The search concerns 10 films that contain lead, of which one with a density of states near the Fermi level of 0.38 states/eV per atom (within 0.02 states/eV per atom) is wanted. Each density of states near the Fermi level is calculated separately with PBE in GPAW.

Earlier calculations give the following values of the mean nearest-neighbour distance for the candidates.

<table>
<tr><th>candidate</th><th>crystal structure</th><th>film</th><th>mean nearest-neighbour distance (Å)</th></tr>
<tr><td>AuRhPb4(100)</td><td>I422</td><td>7.1 Å</td><td>2.80</td></tr>
<tr><td>LiBe2GePb(100)</td><td>P4/nmm</td><td>7.9 Å</td><td>2.40</td></tr>
<tr><td>SiGePbC(11-20)</td><td>R3m</td><td>5.8 Å</td><td>2.09</td></tr>
<tr><td>Si2Pb(11-20)</td><td>P3m1</td><td>6.3 Å</td><td>2.53</td></tr>
<tr><td>Li5Al9Pb6(100)</td><td>–</td><td>10 Å, Pb at the surface</td><td>2.77</td></tr>
<tr><td>SrMnPbO4(001)</td><td>–</td><td>12 Å, Pb at the surface</td><td>2.11</td></tr>
<tr><td>Sn2Pb3(0001)</td><td>–</td><td>15 Å, Sn at the surface</td><td>3.38</td></tr>
<tr><td>YSc3Pb2(10-10)</td><td>–</td><td>9 Å, Y at the surface</td><td>3.03</td></tr>
<tr><td>Si2Ge3Pb(11-20)</td><td>P3m1</td><td>6.2 Å</td><td>2.48</td></tr>
<tr><td>SiGe2Pb(010)</td><td>Pmn2_1</td><td>8.5 Å</td><td>2.49</td></tr>
</table>

Earlier results for films that contain lead show that a larger mean nearest-neighbour distance mostly goes with a higher density of states near the Fermi level. This is used to guide the choice.

Sn2Pb3(0001) is calculated first and yields 0.66 states/eV per atom.

As the value is too high, AuRhPb4(100) is calculated next, its mean nearest-neighbour distance being smaller at 2.80 Å. The result is 0.55 states/eV per atom.

Since the target has been exceeded, Si2Pb(11-20) is chosen for its smaller mean nearest-neighbour distance of 2.53 Å, and it gives 0.32 states/eV per atom.

Too low a value is obtained, so the search moves to a larger mean nearest-neighbour distance. For Li5Al9Pb6(100), with 2.77 Å, the result is 0.39 states/eV per atom.

The crystal sought is thus found after four runs.